Finding the share of Hf replaced by Nb that gives Hf3Si2 (P4/mbm) the right lattice parameter a

The aim here is to find the share of Hf replaced by Nb at which the lattice parameter a of Hf3Si2 (P4/mbm) reaches 7.024 Å, within 0.001 Å. Calculations with SevenNet-0 in SevenNet provide the answer. Runs are available at 0, 2.78, 4.17 and 8.33 % and at no other settings.

Starting at 8.33 %, the calculation returns 7.013 Å. The search began at the edge of the range, where the result turned out too low. That narrowed the options to settings on one side only, and the following run, with 4.17 %, gives 7.021 Å.

On a linear estimate, the target lies at about 2.6 %. The nearest setting that can be used is 2.78 %, and it gives 7.024 Å. That is within the tolerance, so the search ends there, after three runs.

Here is the full set of runs, in the order in which they were performed.

```
share replaced (%),a (Å)
8.33,7.013
4.17,7.021
2.78,7.024
```